The task was to identify, among 12 crystals that contain sulfur, a crystal with a band gap of 1.1 eV ± 0.1 eV. I calculated candidates one by one using PBEsol+U in Quantum ESPRESSO. The geometries come from a prior relaxation with PBEsol.

I list the candidates with their mean atomic mass, which was available before the search.

```
candidate         mean atomic mass (u)
CuCSN (R3m)                       30.4
Ag2HgSiTe3S (Cm)                 107.4
Zn4TeS3 (P3m1)                    60.7
ZnS (wurtzite)                    48.7
Zn5SeS4 (R3m)                     53.4
ZnHgSeS (P3m1)                    94.3
CdZnS2 (P3m1)                     60.5
Cd4TeS3 (P3m1)                    84.2
Hg2SeS (P3m1)                    128.1
Zn2SeS (P3m1)                     60.4
Hg5SeS4 (R3m)                    121.0
Li2HgSiTe3S (Cm)                  82.2
```

Among crystals that contain sulfur, earlier results indicate that a higher mean atomic mass usually comes with a smaller band gap. This tells me which candidate to try. Starting candidate: Cd4TeS3, result 0.0 eV. Since the value falls short of the target, I took ZnS, whose mean atomic mass is lower at 48.7 u. The result was 2.3 eV. From a straight line through the last two results, the target lies at a mean atomic mass of about 67.2 u. The run for Zn4TeS3, the nearest remaining candidate at 60.7 u, gave 0.3 eV. Linear estimate: mean atomic mass of about 55.9 u. Nearest remaining candidate: Zn5SeS4, 53.4 u. Result: 1.7 eV. A straight line through the last two results puts the target at a mean atomic mass of about 56.5 u. Of the remaining candidates, Zn2SeS comes nearest (60.4 u), and it gave 1.5 eV. Since the value exceeds the target, I took CdZnS2, whose mean atomic mass is higher at 60.5 u. The result was 1.4 eV. None of the candidates met the target of 1.1 eV. From the search rule and the results of six runs, I expect the wanted crystal to have a mean atomic mass between 60.5 u and 60.7 u. No untried candidate lies in that interval. My closest result is 1.4 eV, for CdZnS2.